## GaAlAs2 (R3m): setting the band gap by biaxial strain in the (0001) plane

Target: a band gap of 0.7 eV for GaAlAs2 (R3m), within 0.1 eV. The setting varied is biaxial strain in the (0001) plane, and each run uses r2SCAN in GPAW. Structures come from an earlier relaxation with PBE. Calculations are restricted to -1, 0, +1 and +2 %, with no values in between.

Starting at 0 % gives 1.1 eV. As the value is too high and the direction is not yet known, the next run is at −1 %. It yields 1.3 eV.

By a linear estimate the target lies at about +2.0 %. The nearest setting is +2 %, and it returns 0.7 eV. This is within the tolerance, so the search ends.